Which of 14 crystals of space group R3m that contain tin has a shear modulus of 34 GPa, within 2 GPa? The shear modulus is calculated with PET-MAD-S 1.6 in UPET 0.3.1, one candidate at a time. Known volume per atom of the candidates, from earlier calculations, is listed below.

```
candidate	volume per atom (Å³)
Si4Ge2SnC3	15.39
AgAuSn	20.40
Ag3Pd3Sn2	17.30
CaSnNCl	21.55
SiSn3Pb	33.28
SiGeSn2	28.18
Si6SnC7	11.16
MgSnTeC	24.73
GeSn6Pb9	38.02
Mo4Ge3Sn	17.79
Si6GeSn	22.09
Sn4SeS7	24.01
Si4Ge7Sn3	24.46
Ge4Sn2Pb3C	28.19
```

Among crystals of space group R3m that contain tin, a larger volume per atom has mostly gone with a lower shear modulus in earlier results, and the choice follows this.

The search starts with GeSn6Pb9, which gives 14 GPa. Too low. Next comes SiSn3Pb, with a smaller volume per atom of 33.28 Å³, giving 19 GPa. A straight line through the last two results puts the target at a volume per atom of about 19.06 Å³. Of those left, Mo4Ge3Sn comes nearest (17.79 Å³) and gives 34 GPa. This is the crystal the search was for, and no further candidate is checked.